For Li4AlGa3O8 (P1), the biaxial strain in the (001) plane giving a band gap of 4.273 eV within 0.007 eV is located with SCAN calculations in VASP. The structures had been relaxed with r2SCAN before these calculations. Calculations are available only at -2.4, -1.2, 0, +1.2 and +2.4 %.

A first run at +2.4 % gives 4.146 eV. The value from the first run, made at an extreme setting, is below the target. The search therefore moves to the settings on one side, starting with +1.2 %, which gives 4.239 eV. The step was in the right direction but too short. Going further, to 0 %, gives 4.270 eV. The target of 4.273 eV is thus met within tolerance, after three runs.

For reference, the complete sequence of runs is tabulated below.

```
strain (%)  band gap (eV)
2.4                 4.146
1.2                 4.239
0                   4.270
```